Calculations with GFN1-xTB in tblite tell us at which strain along [110] under uniaxial stress the mean nearest-neighbour distance of AlP (zinc blende) equals 2.395 Å within 0.002 Å. Only the settings -4.5, -3, -1.5 and 0 % are available for a run, and the search stays within them.

The search begins at 0 %, which gives 2.408 Å. So far the value is too high. We know that stretching a crystal usually moves its atoms apart. This points to -3 % as the next setting, and it yields 2.386 Å. A straight line through the last two runs reaches the target at about -1.8 %. The nearest available setting is -1.5 %, and it gives 2.396 Å. The result falls within the tolerance, which completes the search.